**Biaxial strain in the (010) plane required for a given band gap of SnSiO4 (Cmmm)**

Calculations with LDA in SIESTA 5.4.2 were used to establish at which biaxial strain in the (010) plane the band gap of SnSiO4 (Cmmm) comes to 1.4 eV, with a tolerance of 0.1 eV. Prior to these calculations, the structures had been relaxed using PBE. Calculations are available only at 0, +1, +2 and +3 %.

An initial calculation at 0 % resulted in 1.6 eV. A value that was too high was obtained with the first run, which used an extreme setting. Settings on one side only are left to be tried. +1 % was run next and yielded 1.4 eV. The target is thus reached at +1 %, with 1.4 eV, after two runs.